The aim here is to find the strain along [100] under uniaxial stress at which ReMoO6 (P4/mmm) has a mean nearest-neighbour distance of 1.873 Å, give or take 0.001 Å, using calculations with r2SCAN in the unnamed plane-wave code. Only certain settings are open to the calculations here, namely -2, -1, 0, +1 and +2 %.

A first calculation at -2 % comes out at 1.856 Å. At this point the value is too low. It is well established that stretching a crystal usually moves its atoms apart, so 0 % is the sensible next step. It gives 1.869 Å. If the last two results are joined by a straight line, the target lies at about +0.6 %. The nearest setting available, +1 %, gives 1.873 Å. Close enough to the target of 1.873 Å, that result ends the search.